The task is to find, among 11 crystals that contain lithium, a crystal whose minimum direct gap is 1.253 eV. A deviation of 0.100 eV is allowed. The calculations use PBE+D3(BJ) in VASP, one crystal after another.

We already know the volume per atom of every candidate from earlier calculations. The values are as follows.

| candidate | structure | volume per atom (Å³) |
|---|---|---|
| LiH2N | I-4 | 7.4 |
| LiAlBr4 | P-4m2 | 24.4 |
| LiLaO2 | P4/mmm | 12.7 |
| LiAsI4 | C2/m | 32.3 |
| LiSbBr2F2 | Pmn2_1 | 19.9 |
| LiAlSn2P4 | I-4 | 22.6 |
| LiSbO2 | P3m1 | 14.8 |
| LiBiNF | R3m | 14.4 |
| LiAuICl | Pmm2 | 26.1 |
| LiPH2O2 | C2/m | 12.0 |
| Li4I2O | I4/mmm | 17.2 |

Earlier results for crystals that contain lithium show that those with a larger volume per atom mostly have a smaller minimum direct gap. We use this to choose the next candidate.

We start with Li4I2O. The result is 4.603 eV.

The result lies above the target. So we turn to LiAuICl, which has a larger volume per atom of 26.1 Å³. Its value is 1.304 eV.

This crystal meets the target of 1.253 eV. We stop after two runs.